## Search among crystals that contain zinc for a target band gap

Goal: find among 10 crystals that contain zinc a crystal whose band gap is 0.7 eV, within 0.1 eV. Each candidate was calculated separately with HSE06+D3(BJ) in VASP. All calculations started from structures that had been relaxed with PBE.

The table below gives the known mean atomic mass of each candidate.

| candidate | mean atomic mass (u) |
|---|---|
| Zn4Te3Se (R3m) | 90.41 |
| ZnGa2Te4 (I-4) | 102.18 |
| Zn3HgTe2Se2 (P3m1) | 101.23 |
| Ba2ZnBiSb (Ima2) | 134.16 |
| ZnSiN2 (Pna2_1) | 30.37 |
| ZnSiN2 (P3m1) | 30.37 |
| ZnCd2S3 (P3m1) | 64.40 |
| Zn2CdSe3 (P3m1) | 80.01 |
| Zn2SiGeN4 (Pc) | 35.94 |
| MgZn2N2 (P-3m1) | 36.62 |

The choice followed earlier results for crystals that contain zinc, in which a higher mean atomic mass was mostly accompanied by a smaller band gap. First calculated was ZnCd2S3, with a band gap of 2.3 eV. This was too high, so a crystal with a higher mean atomic mass came next: ZnGa2Te4, whose mean atomic mass is 102.18 u. It gave 1.8 eV. Since the result was too high, we chose Ba2ZnBiSb, with a higher mean atomic mass (134.16 u). Its result was 0.7 eV. It was within the tolerance, so this crystal was the one sought and the search stopped.